Goal: a gap between filled and empty levels of 4.273 eV, within 0.100 eV, among 13 nickel-doped crystals. The gap between filled and empty levels comes from HSE06 calculations in the unnamed code, one candidate at a time.

Earlier calculations already give the change in volume per atom for every candidate. These values are collected in the following table.

| candidate | crystal structure | defect | change in volume (%) |
|---|---|---|---|
| Cu2ZnSnS4 | I-4 | Ni-doped, cell of 32 atoms | -0.75 |
| Ge | P4_32_12 | Ni-doped, cell of 48 atoms | -0.60 |
| MgAl2O4 | Cmcm | Ni-doped, cell of 70 atoms | 0.18 |
| PbS | rock salt | Ni-doped, cell of 32 atoms | -0.34 |
| Cu3AsS4 | Pmn2_1 | Ni-doped, cell of 32 atoms | -1.02 |
| AlN | wurtzite | Ni-doped, cell of 72 atoms | 0.18 |
| PbTe | rock salt | Ni-doped, cell of 32 atoms | -1.04 |
| Li2O | Pnma | Ni-doped, cell of 48 atoms | 1.14 |
| GaN | zinc blende | Ni-doped, cell of 32 atoms | -0.23 |
| LiTaO3 | R3c | Ni-doped, cell of 40 atoms | -1.85 |
| BaSi2 | Pnma | Ni-doped, cell of 24 atoms | -1.15 |
| Ga2O3 | C2/m | Ni-doped, cell of 30 atoms | -0.10 |
| RhP2 | P2_1/c | Ni-doped, cell of 36 atoms | -0.46 |

For nickel-doped crystals, those whose change in volume per atom is larger have mostly had a gap between filled and empty levels that is larger as well, according to earlier results. That guides which candidate comes next.

1. The calculation for Ni-doped Cu3AsS4, the first candidate, gives 0.000 eV.
2. Too low, so I pick Ni-doped Li2O, whose change in volume per atom is larger at 1.14 %. Its result is 4.242 eV.

The search is complete after two runs, since this crystal is the one that was looked for.